We search 15 crystals that contain hafnium for one with a longitudinal speed of sound of 5.586 km/s. A deviation of up to 0.100 km/s is accepted. Each candidate is calculated in turn with PET-OMat-S in UPET. The mean atomic mass of all candidates is already available. It is listed below.

| candidate | structure | mean atomic mass (u) |
|---|---|---|
| Hf4CN3 | I4/mmm | 96 |
| Hf2TaW2C5 | C2/m | 97 |
| Hf2NbCN2 | P-3m1 | 82 |
| ZrHfNbNiSi4 | Pm | 67 |
| HfVO4 | R-3m | 49 |
| Hf5NbCN5 | P3m1 | 89 |
| Hf3Co3Si2Ge | P-6 | 93 |
| Hf2Ti2VN5 | I4mm | 57 |
| HfTi5O6 | P-6 | 43 |
| HfNb2CN2 | P-3m1 | 67 |
| Hf2Nb2CN3 | Pm | 75 |
| HfCrN2 | P-6m2 | 65 |
| CeHfN2 | P4/mmm | 87 |
| BaHfAl4Au4 | P4mm | 121 |
| Zr3HfCu2 | P2/m | 97 |

For crystals that contain hafnium, earlier results link mean atomic mass and longitudinal speed of sound. When the mean atomic mass is higher, the longitudinal speed of sound is mostly lower. This guides the search.

The first candidate is Zr3HfCu2. Its longitudinal speed of sound comes out at 4.426 km/s. The value lies below the target. So the next candidate should have a lower mean atomic mass. We take Hf2Nb2CN3, whose mean atomic mass is 75 u. The result is 6.484 km/s. By a straight line through the last two results, the target lies near a mean atomic mass of 85 u. We take CeHfN2, whose mean atomic mass of 87 u is closest among those left. It gives 5.637 km/s. The result lies within the tolerance. So this is the crystal sought.